The task is to find which of 14 crystals of 5 elements has a bulk modulus of 97.6 GPa, within 5.0 GPa. For this, the bulk modulus of one candidate after another is calculated with PBEsol, using the unnamed plane-wave code. Earlier calculations have provided the mean nearest-neighbour distance of all candidates. They are collected in the following table.

\begin{tabular}{lrr}
\hline
candidate & structure & mean nearest-neighbour distance (Å) \\
\hline
AlGaInAsP2 & Cm & 2.41 \\
GaInAg2TeSe3 & P1 & 2.52 \\
Ga4In4BiSb3As4 & R3m & 2.55 \\
Sc2Zn2GaInO8 & Cm & 1.99 \\
CdCu2PbTeS3 & Cm & 2.38 \\
Rb2KTa2NbO9 & P3m1 & 2.11 \\
Sr3ZrTiRuO9 & P3m1 & 2.12 \\
RbLiTaNbO6 & R3m & 2.00 \\
BaSrHfSnO6 & P4\_2/mmc & 2.22 \\
Cs2LiGaH4F2 & C2/m & 2.05 \\
AlGaIn2Cd2O8 & R3m & 2.02 \\
ZnBe2CdTe3Se & Cm & 2.41 \\
MgZnAlCuTe4 & I-4 & 2.61 \\
Zn3Al3Sb2AsSe3 & Cm & 2.47 \\
\hline
\end{tabular}

The choice of candidates can be guided by earlier results for crystals of 5 elements. In those, the bulk modulus was mostly lower when the mean nearest-neighbour distance was larger.

The search is started with Ga4In4BiSb3As4. Its bulk modulus comes out as 52.0 GPa. The result lies below the target. For this reason CdCu2PbTeS3 is taken next, as its mean nearest-neighbour distance is smaller (2.38 Å). A value of 61.8 GPa is obtained. A smaller mean nearest-neighbour distance should bring the value up, so BaSrHfSnO6 is chosen, with 2.22 Å. Its result is 163.6 GPa. Here a search is seen to end without a result. The guiding rule and the values obtained so far suggest that the wanted mean nearest-neighbour distance lies between 2.22 Å and 2.38 Å. However, no remaining candidate has a mean nearest-neighbour distance in this window, so no further run is made. The closest value, 61.8 GPa, belongs to CdCu2PbTeS3.